Finding the biaxial strain in the (0001) plane that gives ZnHgSe2 (P3m1) the wanted volume per atom

So, for ZnHgSe2 (P3m1), we're looking for the biaxial strain in the (0001) plane where the volume per atom comes out at 25.305 Å³, within 0.020 Å³. Each run is a PET-OMAD-S calculation in UPET. Before guessing, remember that the setting can only be -0.5, 0, +0.5 and +1 %, because those are the runs we are able to do.

We start at 0 % and get 25.453 Å³.

We are too high at this point. The physics helps here: stretching a crystal usually gives it more volume. So we move to -0.5 %, and that gives 25.307 Å³.

That is within the tolerance, so we stop.